### Searching films that contain germanium for a target ionisation energy

Task: find which of 12 films that contain germanium has an ionisation energy of 4.432 eV within 0.100 eV, calculating the ionisation energy with AM05 in SIESTA for one candidate at a time. Each structure was first relaxed with PBEsol. Earlier calculations give the band gap of each candidate:

```
candidate	crystal structure	film	band gap (eV)
Ge2PNO(010)	Cc	12.4 Å	1.360
Si3Ge2C(11-20)	P3m1	3.6 Å	0.532
Zn2GeSn2O8(100)	C2/m	10.4 Å	1.951
GeSn4Te4Se(11-20)	R3m	6.5 Å	0.381
InAgGe2O6(11-20)	R-3	7.8 Å	1.035
SiGeSn2(11-20)	R3m	4.2 Å, H-capped	1.812
ZrGeSO3(001)	–	10 Å, S at the surface	1.065
Ge3TeSeS(11-20)	P3m1	5.9 Å	0.630
GeO2(110)	rutile	15.7 Å	1.294
SiGeAs2O(010)	Cc	6.3 Å	0.934
SnGeSiC(11-20)	P3m1	3.7 Å	0.751
GeSnO4(001)	P-42_1m	6.1 Å	1.250
```

Guide: for films that contain germanium, earlier results show a higher ionisation energy mostly where the band gap is larger.

GeO2(110) comes first and yields 7.638 eV.

Too high, hence GeSn4Te4Se(11-20), with band gap 0.381 eV, which is smaller. It gives 4.418 eV.

This crystal is therefore the answer, found after two runs.